## Search over share of S replaced by Se for a chosen bulk modulus of S (Pm-3m)

Target for S (Pm-3m): a bulk modulus of 87 GPa, within 1 GPa. I vary the share of S replaced by Se and calculate each setting with LDA in CP2K. My calculations are restricted to 0, 25, 50, 75 and 100 %, so the answer has to come from those runs.

The first setting I try is 25 %. Result: 97 GPa. Too high. With a single run I cannot tell the direction, so I make a second run at 75 %, which gives 90 GPa. Taking the last two points as a straight line puts the target at roughly 96 %, so I go to 100 %, the nearest setting. It gives 87 GPa. That is within the tolerance, so I stop here after three runs.

Table of all runs so far, in the order made:

| share replaced (%) | bulk modulus (GPa) |
|---|---|
| 25 | 97 |
| 75 | 90 |
| 100 | 87 |